## Setting the strain normal to the plane of TiTaNbCo9 (P4mm) by means of biaxial strain in the (001) plane

This section looks for the biaxial strain in the (001) plane that gives TiTaNbCo9 (P4mm) a strain normal to the plane of 1.06 %, within 0.20 %. All runs use PBE in VASP 6.6.1. Calculations are available only at -2, -1, +1 and +2 %.

A first calculation at +2 % yields −1.93 %. A result that is too low calls for a change of setting. The change is chosen because a crystal that is stretched in a plane usually gets thinner across it. +1 % is taken next. It yields −0.96 %. A straight line through the last two runs reaches the target at about −1.1 %. The nearest available setting is −1 %. It gives 0.98 %. The tolerance is met. The search took three runs in total.